Finding the biaxial strain in the (100) plane that gives Zr2Ti2CoPt (C2/m) a chosen mean nearest-neighbour distance

For Zr2Ti2CoPt (C2/m), the question is which biaxial strain in the (100) plane brings the mean nearest-neighbour distance to 2.6591 Å within 0.0010 Å. Calculations with PBEsol in VASP were used to find out. For this part of the report, the only settings that could be modelled were -2, -1, 0, +1 and +2 %.

I started at 0 %, which gives 2.6717 Å. This is too high, and one run does not show which way to go, so a second run was made at +1 %. It gives 2.6650 Å. A linear estimate from the last two runs puts the target at roughly +1.9 %, so the next run was at +2 %, the closest setting available. It gives 2.6597 Å. This is within the tolerance, so the search ended here.